## Which share of Se replaced by Te gives GeSnSe4 (single layer) the formation energy we want?

At which share of Se replaced by Te does the formation energy of GeSnSe4 (single layer) reach -0.01 eV/atom, within 0.01 eV/atom? I answer this with PBE calculations in Quantum ESPRESSO. You can choose among 0, 25, 50, 75 and 100 %, since these are the settings at which runs can be done.

My first run, at 50 %, gives -0.06 eV/atom. Since the result is too low and one run shows no direction, I add a run at 100 %. It gives 0.02 eV/atom. By a straight line through the two most recent points, the target lies at about 81 %. At 75 %, the closest setting I can use, I get -0.01 eV/atom. The result lies within the tolerance, so I am done after three runs.